Which of 11 films with (001) faces has an ionisation energy of 4.569 eV, within 0.100 eV? We calculate the ionisation energy with LDA in GPAW, one candidate at a time. From earlier calculations, we already know the band gap of each candidate. The table below lists these values.

```
candidate       crystal structure                     film  band gap (eV)
BaSnPbO4(001)                   –  13 Å, Pb at the surface           2.40
PdPtSe2S2(001)             P2_1/c                    5.6 Å           0.82
SrPb2S3(001)                    –   9 Å, Pb at the surface           0.93
Ta2O5(001)                   C2/m                   13.8 Å           2.06
Na4Br2O(001)               I4/mmm                   21.8 Å           2.13
MgO(001)                rock salt                    8.3 Å           3.73
PbS(001)                rock salt                   17.5 Å           0.77
LiBr(001)               rock salt                   13.5 Å           4.91
Si5S2O8(001)                    –    9 Å, S at the surface           2.76
BaSrSnO4(001)                   –  13 Å, Sr at the surface           2.86
ScTaO4(001)                  P2/c                   10.1 Å           3.23
```

For films with (001) faces, earlier results point to a simple trend: the band gap and the ionisation energy tend to rise together, so a larger band gap mostly means a higher ionisation energy. That trend guides our choice.

We begin with BaSrSnO4(001), which gives 4.893 eV.

The value lies above the target, so we turn to BaSnPbO4(001), whose band gap of 2.40 eV is smaller. It comes out at 5.431 eV.

Here the rule of thumb did not hold, since BaSnPbO4(001) moved the result away from the target. The band gap is only part of the picture, and the search continues. We are too high, which points to a crystal with a smaller band gap. With 0.93 eV, SrPb2S3(001) fits, and it gives 4.732 eV.

We are too high, which points to a crystal with a smaller band gap. With 0.77 eV, PbS(001) fits, and it gives 4.576 eV.

That makes this crystal the one we wanted, and the search is done.